Screening of crystals that contain boron for a target net spin moment per atom

Using FLEUR and PBE, the net spin moment per atom of 11 crystals that contain boron is calculated one candidate at a time until a value of 0.61 μB within 0.04 μB is found. The calculations were performed on structures relaxed in advance with PBEsol.

Values of density of states near the Fermi level from earlier calculations are available for all candidates. They are given below.

| candidate | structure | DOS within 0.2 eV of the Fermi level (states/eV per atom) |
|---|---|---|
| FeB | Pnma | 0.77 |
| VFeB8 | P2/m | 0.26 |
| ErCoCuB2 | I-4m2 | 3.24 |
| FePtB2 | Imma | 0.53 |
| FeCoNi2B2 | Fmm2 | 0.93 |
| FePdB2 | Imma | 0.48 |
| Fe2B | I4/mcm | 0.78 |
| MnFeB8 | P2/m | 0.19 |
| FeCoB2 | P2_1/m | 0.64 |
| Fe3PtB2 | Fmm2 | 0.57 |
| NdIr3B2 | P6/mmm | 2.02 |

A trend is known from earlier results for crystals that contain boron: a higher density of states near the Fermi level mostly goes with a larger net spin moment per atom. It is applied here to guide the choice.

The search starts with Fe2B, which gives 1.16 μB. A lower density of states near the Fermi level is sought because the last value is too high. The candidate MnFeB8 (0.19 states/eV per atom) is taken and gives 0.05 μB. The last two results, joined by a straight line, point to a density of states near the Fermi level of about 0.49 states/eV per atom. The candidate FePdB2, with 0.48 states/eV per atom, lies closest and gives 0.20 μB. With the result too low, FeCoB2 is calculated next, as its density of states near the Fermi level of 0.64 states/eV per atom is higher. The value obtained is 0.25 μB. As the last value lies below the target, FeB (Pnma), with a higher density of states near the Fermi level of 0.77 states/eV per atom, follows. It yields 0.56 μB. No crystal was found. The density of states near the Fermi level sought was narrowed to the range from 0.77 states/eV per atom to 0.78 states/eV per atom by the results and the guiding rule, and no untried candidate falls within it. The closest value, 0.56 μB, was recorded for FeB (Pnma).